Finding the biaxial strain in the (001) plane that gives BaCaTi2O6 (Amm2) a target minimum direct gap

The goal is a minimum direct gap of 2.849 eV, within 0.005 eV, for BaCaTi2O6 (Amm2), and the setting we vary is the biaxial strain in the (001) plane. All runs use r2SCAN in VASP. Only the settings -1.5, -1, -0.5 and 0 % are available for runs, so the search is limited to these.

A first run at -0.5 % comes out at 2.822 eV. The value is too low, and one run cannot show which direction helps, so we add a run at -1.5 %, giving 2.885 eV. Fitting a straight line through the two most recent results gives about -0.93 %, and the nearest setting, -1 %, yields 2.852 eV. That is close enough to the target of 2.849 eV, and no further runs are needed.